Finding the biaxial strain in the (0001) plane that gives GaInAs2 (P3m1) a target strain normal to the plane

The target is a strain normal to the plane of −0.71 % (within 0.08 %) for GaInAs2 (P3m1). Calculations with MACE-MPA-0 in MACE 0.3.16 locate the required biaxial strain in the (0001) plane. Within this study, simulations are restricted to -1.6, -0.8, +0.8 and +1.6 %.

The first run, at −1.6 %, gives 0.79 %. Physical reasoning sets the next step: a crystal that is stretched in a plane usually gets thinner across it. As the value is too high, the search continues at −0.8 % and obtains 0.38 %. Following a straight line through the latest pair of runs points to roughly +1.33 %. The calculation at +1.6 % returns −0.72 %. Since this matches the target of −0.71 % within the tolerance, no further runs are needed.